I searched for the biaxial strain in the (001) plane at which the density of Cu2ZnSnSe4 (I-42m) is 5.444 g/cm³, give or take 0.005 g/cm³, using SevenNet-0 in SevenNet. Runs are possible at -1.6, -0.8, 0, +0.8 and +1.6 % and at no setting in between.

I started at -1.6 %, which gave 5.501 g/cm³. With the current value too high, and given that stretching a crystal usually lowers its density, the sensible next step was -0.8 %. It produced 5.471 g/cm³.

From a linear estimate through the last two runs, the target should be at about -0.08 %. At 0 %, the nearest available setting, the result was 5.444 g/cm³. Since that falls inside the tolerance, no further runs were needed. In total it took three runs.